Search among crystals of space group P4/mmm for a set density

Target: a density of 4.939 g/cm³, within 0.100 g/cm³, for one of 9 crystals of space group P4/mmm. Calculations are done one at a time with SevenNet-0 in SevenNet 0.13.0. Candidates with their known mean atomic mass:

```json
[
  {"candidate": "Rb2Hf2O5", "mean atomic mass (u)": 67.5},
  {"candidate": "Na2Mg3P2S", "mean atomic mass (u)": 26.6},
  {"candidate": "LaSc2AlO6", "mean atomic mass (u)": 35.2},
  {"candidate": "Sr2ScTaO6", "mean atomic mass (u)": 49.7},
  {"candidate": "Sr2TiNbS6", "mean atomic mass (u)": 50.8},
  {"candidate": "Cs2YTa2O8", "mean atomic mass (u)": 65.0},
  {"candidate": "TiAlRu2", "mean atomic mass (u)": 69.2},
  {"candidate": "ZrHfS4", "mean atomic mass (u)": 66.3},
  {"candidate": "Ca2SbF", "mean atomic mass (u)": 55.2}
]
```

Earlier results for crystals of space group P4/mmm show that those with a higher mean atomic mass mostly have a higher density. This guides the choice. Run 1 is TiAlRu2. Result: 8.103 g/cm³. To bring the value down, Sr2ScTaO6 is chosen (mean atomic mass 49.7 u, lower). Result: 6.044 g/cm³. Drawing a straight line through the two latest points gives a mean atomic mass of roughly 39.2 u. LaSc2AlO6, with 35.2 u, is nearest and yields 4.314 g/cm³. Search ends without a match. From the results so far and the rule guiding the search, the wanted crystal should have a mean atomic mass between 35.2 u and 49.7 u, but none of the untried candidates falls in that range. Closest result: LaSc2AlO6, with 4.314 g/cm³. Total: three runs.